Which of 13 crystals of two elements has a density of 2.3 g/cm³, within 0.3 g/cm³? The density is calculated with WC in GPAW 26.7.0, one candidate at a time. Already known for every candidate is its mean atomic mass, given here.

| candidate | mean atomic mass (u) |
|---|---|
| MnFe (CsCl type) | 55.39 |
| SiO2 (P4_12_12) | 20.03 |
| Al2Fe (I4/mmm) | 36.60 |
| GaCo (CsCl type) | 64.33 |
| V3Al (Pm-3n) | 44.95 |
| BaO (rock salt) | 76.66 |
| Hg2O (Pn-3m) | 139.06 |
| GaN (rock salt) | 41.87 |
| Na3Hg (Fm-3m) | 67.39 |
| LaCu2 (P6/mmm) | 88.67 |
| AgPt (P4/mmm) | 151.48 |
| Si3Sn (Fm-3m) | 50.74 |
| Si5Ge3 (Amm2) | 44.79 |

For crystals of two elements, a higher mean atomic mass has mostly gone with a higher density in earlier results. The choice is guided by that.

First up: BaO, with a density of 6.1 g/cm³.

Too high. Turning to a lower mean atomic mass, the next candidate is Al2Fe (36.60 u), which gives 4.8 g/cm³.

With the value too high, SiO2 is tried next for its lower mean atomic mass of 20.03 u. Result: 2.2 g/cm³.

With a result matching 2.3 g/cm³, this crystal is the one looked for. It took three runs.